Calculations with PET-MAD-S 1.6 in UPET 0.3.1 were performed for one candidate at a time, in order to identify among 14 crystals that contain hafnium one whose shear modulus is 103.2 GPa, within 5.0 GPa.

The candidates are listed below together with their formation energy, as determined in earlier calculations.

| candidate | formation energy (eV/atom) |
|---|---|
| ZrHf2C2N (I4mm) | -1.430 |
| HfNb (Cm) | 0.071 |
| Hf3Si3N8 (R-3m) | -1.268 |
| Zr2Hf2CN2 (I-4m2) | -1.489 |
| Hf4TiC2N3 (R3m) | -1.631 |
| YHfC2 (R-3m) | -0.614 |
| ZrHfTi2N4 (P2/m) | -1.937 |
| YHfRu2 (P4/mmm) | -0.642 |
| ScHfW2Mo2 (Imm2) | -0.092 |
| Hf3MoN4 (Cmmm) | -1.533 |
| HfTi2CN2 (Imm2) | -1.703 |
| ZrHf5CN5 (Cm) | -1.828 |
| SrHfBr2 (P-3m1) | -0.806 |
| Zr4HfCN4 (R3m) | -1.817 |

Earlier results for crystals that contain hafnium show that those with a higher formation energy mostly have a lower shear modulus. This relation was used to guide the choice of candidates.

A value of 141.7 GPa was obtained for the first candidate, Zr4HfCN4. The target having been exceeded, Hf3Si3N8 was chosen for its higher formation energy of -1.268 eV/atom. Its calculation gave 159.2 GPa. The result for Hf3Si3N8 moved away from the target, contrary to the rule of thumb, so the formation energy does not alone determine the outcome. The search was continued. A crystal with a higher formation energy was needed after this high value, and YHfC2, at -0.614 eV/atom, was calculated, giving 106.0 GPa. This crystal was therefore identified as the one sought, after three runs.